Target for this search: an effective electron mass of 0.08 mₑ, within 0.01 mₑ, among 8 crystals that contain indium. The candidates are calculated one by one with PBEsol+D3(BJ) in GPAW 26.7.0.

The candidates and their minimum direct gap, as obtained in earlier calculations, are as follows.

```
candidate,minimum direct gap (eV)
AlInCu2O4 (P2/m),1.219
RbCaInP2 (P-4m2),1.087
Ga2InP3 (P3m1),1.057
GaInS2 (P-6m2),0.987
GaInS2 (R3m),0.968
NaInCl4 (R-3m),2.486
AlIn2AsP2 (P3m1),0.780
InHF2 (P4/mmm),2.223
```

Among crystals that contain indium, a larger minimum direct gap has in earlier results mostly gone with a larger effective electron mass, and the selection is made accordingly.

For Ga2InP3, the first candidate, the calculation gave 0.10 mₑ.

The result exceeds the target. The next candidate is therefore GaInS2 (P-6m2), whose minimum direct gap is smaller at 0.987 eV. Its result was 0.15 mₑ.

Against expectation, GaInS2 (P-6m2) gave a result further from the target. The minimum direct gap does not account for everything, and the search goes on. As the value is too high, the search moved to a smaller minimum direct gap, choosing AlIn2AsP2 (0.780 eV). The calculation gave 0.08 mₑ.

This identifies the crystal in question, and no further candidates were examined.